# Finding the biaxial strain in the (001) plane at which FeCoCuPd (Pmmm) reaches a given volume per atom

We wish to determine the biaxial strain in the (001) plane for which FeCoCuPd (Pmmm) has a volume per atom of 11.712 Å³, allowing a tolerance of 0.030 Å³. Each trial is a calculation with PBEsol, carried out in VASP 6.6.1. The search is restricted to the settings at which runs can be performed, namely -3, -1.5, 0, +1.5 and +3 %.

At 0 %, the initial run gives 12.079 Å³.

We know from physics that stretching a crystal usually gives it more volume. With the present value too high, the appropriate next setting is −1.5 %, and the calculation there gives 11.903 Å³.

A linear estimate from the last two results places the target near −3.1 %. We therefore run at −3 %, the nearest setting available, and obtain 11.717 Å³.

The result therefore meets the target within the tolerance. In total, three runs were needed.